We are looking for a crystal with an electron affinity of 3.456 eV, give or take 0.080 eV, among 13 films with (11-20) faces. Each candidate is calculated in turn with PBE, using VASP.

From earlier work, the band gap of each candidate is as follows.

| candidate | crystal structure | film | band gap (eV) |
|---|---|---|---|
| Sc3AlN4(11-20) | R-3m | 6.3 Å | 1.2 |
| CdPbTeSe(11-20) | R3m | 8.7 Å | 1.7 |
| In4AsP2N(11-20) | R3m | 6.1 Å | 0.5 |
| ZnCdO2(11-20) | R3m | 5.1 Å | 1.1 |
| VTlC2(11-20) | R3m | 5.2 Å | 0.2 |
| Sb(11-20) | R-3m | 6.6 Å | 0.3 |
| Ge2Sn(11-20) | P-3m1 | 4.3 Å, H-capped | 1.5 |
| Al2CS(11-20) | R3m | 6.9 Å | 1.1 |
| Zn3Cd2TeS4(11-20) | R3m | 8.1 Å | 1.5 |
| Ga2CS(11-20) | R3m | 7.0 Å | 1.0 |
| YCuTeO(11-20) | P3m1 | 4.0 Å | 2.0 |
| ZnSiSb2(11-20) | R3m | 4.3 Å | 0.7 |
| GaAlN2(11-20) | R3m | 4.7 Å | 1.3 |

Earlier results for films with (11-20) faces show that those with a larger band gap mostly have a smaller electron affinity, which guides the choice here.

The calculation for GaAlN2(11-20), the first candidate, gives 4.028 eV. That is too high, so a crystal with a larger band gap is next: CdPbTeSe(11-20), whose band gap is 1.7 eV. It gives 3.455 eV. That matches the target of 3.456 eV. Search closed after two runs.